## Matching a target minimum direct gap within crystals that contain iodine

Which of these 9 crystals that contain iodine has a minimum direct gap of 1.47 eV, within 0.08 eV? I calculate the minimum direct gap one candidate at a time, with PBEsol in VASP 6.6.1.

The formation energy of every candidate is already known from earlier calculations. I list them here.

| candidate | formation energy (eV/atom) |
|---|---|
| Cs2Pb2IBr2Cl3 (Pmm2) | −1.4209 |
| FeSbI (Pmn2_1) | −0.0929 |
| TlAgI2 (I4/mcm) | −0.5500 |
| Cs2HfI3Cl3 (R3m) | −1.7622 |
| Cs2GeSnI6 (R3m) | −1.0745 |
| SrZnAsI (Pmm2) | −0.7127 |
| Na4I2O (I4/mmm) | −1.3727 |
| K2CuBiI6 (Fm-3m) | −0.8998 |
| BaLi4Se2I2 (P4/mmm) | −1.3767 |

For crystals that contain iodine, I know from earlier results that the minimum direct gap is mostly smaller when the formation energy is higher. I pick candidates accordingly.

1. First candidate: Cs2GeSnI6. Result: 0.21 eV.
2. Too low a result was obtained, and the next candidate, Cs2HfI3Cl3, was picked for its lower formation energy of −1.7622 eV/atom. Its result is 2.47 eV.
3. A linear estimate gives a formation energy of about −1.4579 eV/atom. Among the remaining candidates, Cs2Pb2IBr2Cl3 is closest with −1.4209 eV/atom. It gives 1.52 eV.

So this is the one, and I stop here.